Among 8 crystals of space group P-3m1, we look for one with an effective electron mass of 0.49 mₑ within 0.01 mₑ, calculating the effective electron mass with LAK in VASP 6.6.1 for one candidate at a time. A relaxation with PBEsol provides the crystal structures used here.

For each candidate, the minimum direct gap is already known from earlier calculations:

| candidate | minimum direct gap (eV) |
|---|---|
| ScGa2InO6 | 3.226 |
| AlGa2InO6 | 3.205 |
| BaSr2Hf3O9 | 4.767 |
| LuGa2InO6 | 3.104 |
| ScAl2InO6 | 4.082 |
| YGa2InO6 | 3.078 |
| BaSr2Sn3O9 | 2.756 |
| Ga2InBiO6 | 2.474 |

Earlier results establish a rule that holds for crystals of space group P-3m1: the minimum direct gap and the effective electron mass mostly rise together. This rule steers the search. The search starts at LuGa2InO6, whose effective electron mass is 0.32 mₑ. Since the result is too low, the next candidate has a larger minimum direct gap. We choose BaSr2Hf3O9 (4.767 eV) and obtain 0.49 mₑ. This crystal meets the target of 0.49 mₑ, and the search stops.